Task: find which of 12 crystals that contain antimony has a longitudinal speed of sound of 3.81 km/s, within 0.20 km/s. The longitudinal speed of sound is calculated for one candidate at a time with PET-MAD-S 1.6 in UPET 0.3.1. Each candidate is listed with its known mean atomic mass:

```json
[
  {"candidate": "Al5In2Sb6As (Cm)", "mean atomic mass (u)": 84},
  {"candidate": "Li4Ag2BiSb (P4/mmm)", "mean atomic mass (u)": 72},
  {"candidate": "In3SbP2 (C222_1)", "mean atomic mass (u)": 88},
  {"candidate": "Lu4Sb3P (Pm-3m)", "mean atomic mass (u)": 137},
  {"candidate": "Ga3In2AuSb6 (P3m1)", "mean atomic mass (u)": 114},
  {"candidate": "B4SbAs2P (R3m)", "mean atomic mass (u)": 43},
  {"candidate": "MgGeSbAs (P-4)", "mean atomic mass (u)": 73},
  {"candidate": "B4Sb2AsP (P-42m)", "mean atomic mass (u)": 49},
  {"candidate": "B5SbP4 (Imm2)", "mean atomic mass (u)": 30},
  {"candidate": "AlGa3Sb3P (Pmm2)", "mean atomic mass (u)": 79},
  {"candidate": "GaIn3Sb3As (Pmm2)", "mean atomic mass (u)": 107},
  {"candidate": "Ga6SbAs5 (P31m)", "mean atomic mass (u)": 76}
]
```

Within crystals that contain antimony, candidates with a higher mean atomic mass have mostly shown a lower longitudinal speed of sound in earlier results, which directs the selection.

The search starts with In3SbP2, whose longitudinal speed of sound comes out as 4.24 km/s. To lower the result, Ga3In2AuSb6 is tried, with a higher mean atomic mass of 114 u. It gives 3.46 km/s. The last two results give a linear estimate of about 102 u for the mean atomic mass, so GaIn3Sb3As, at 107 u, is next. It gives 3.75 km/s. With this crystal the target 3.81 km/s is met, and the search ends after three runs.